Calculations with mBJ in VASP are used to find, among 10 crystals of space group I-4m2, one whose effective hole mass equals 0.50 mₑ within 0.06 mₑ. One candidate is calculated at a time. The crystal structures were relaxed beforehand with PBEsol. Each candidate's band gap has already been calculated. The values are given in the table below.

```
candidate,band gap (eV)
In3AsP2,1.2
NbInSiGeO8,3.8
Al5Sb3As2,1.4
Si2SnC3,1.9
ZnCd2Se3,2.1
Cd3SeS2,2.3
SnSiO4,3.9
Mg3ZnCd4Te8,2.3
In3SbP2,0.7
Al2BP3,1.6
```

The search draws on a tendency seen in earlier results for crystals of space group I-4m2, where those with a larger band gap mostly also have a larger effective hole mass.

1. The first calculation, for Al5Sb3As2, yields 0.25 mₑ.
2. Too low, so the search moves to a larger band gap. Al2BP3, with 1.6 eV, gives 0.41 mₑ.
3. A straight line through the last two results puts the target at a band gap of about 1.7 eV. Of the remaining candidates, Si2SnC3 comes nearest (1.9 eV) and gives 0.49 mₑ.

With this result the target of 0.50 mₑ is met within the tolerance, and this crystal is therefore the answer.